**The minimum direct gap of crystals that contain carbon: finding a match to a target**

The task: find which of 12 crystals that contain carbon reaches a minimum direct gap of 1.42 eV, within 0.20 eV, calculating one candidate at a time with PBEsol+D3(BJ) in VASP.

The table lists the volume per atom of each candidate from earlier calculations.

```
candidate,volume per atom (Å³)
CO2 (R32),9.140
SiC (P6_3mc),10.173
SnC (wurtzite),15.752
KCdCO3F (P-6m2),13.640
SiGe2C3 (P3m1),11.341
GeC (P3m1),11.921
CO2 (I-4m2),7.982
Si2PbC3 (Imm2),12.294
KCdCClO3 (P-6m2),15.782
CO2 (Pnma),14.231
KCdHCO3 (P-6m2),12.902
SnC (zinc blende),15.800
```

Earlier results for crystals that contain carbon show that those with a larger volume per atom mostly have lower values of minimum direct gap. This guides the choice. First comes SiC, which gives 3.02 eV. The value is too high, so GeC is tried next for its larger volume per atom of 11.921 Å³. It gives 3.15 eV. Against the rule of thumb, GeC moved the result away from the target. The volume per atom alone does not decide, and the search continues. A larger volume per atom should bring the value down, so KCdCO3F is chosen, with 13.640 Å³. Its result is 1.99 eV. By a straight line through the last two points, the target lies at a volume per atom near 14.485 Å³. The closest candidate left, CO2 (Pnma) at 14.231 Å³, yields 6.58 eV. Moving to CO2 (Pnma) took the result away from the target, so the volume per atom is only a rough guide. The search goes on. Since the value is too high, the next choice is KCdCClO3, whose volume per atom is larger at 15.782 Å³. The result is 1.56 eV. This crystal is the one looked for, found after five runs.